Search over pressure for a given elastic constant C44 in LuNiSb (half-Heusler)

PBEsol calculations in VASP are used to find at which pressure the elastic constant C44 of LuNiSb (half-Heusler) equals 71.9 GPa, within 0.5 GPa. Calculations can be carried out only at the following settings: 0, 2, 4 and 8 GPa.

At 0 GPa, the first run gives 61.2 GPa. With the first run at the end of the available range and its result too low, all remaining candidates lie on one side. 4 GPa is tried next and gives 66.5 GPa. From a linear estimate through the last two runs, the target lies near 8.1 GPa. The run at 8 GPa, the closest available, gives 71.8 GPa. That result lies within the tolerance, so the search stops here after three runs.

Below, each run described above appears in the sequence in which it was performed.

```
pressure (GPa)  C44 (GPa)
0                    61.2
4                    66.5
8                    71.8
```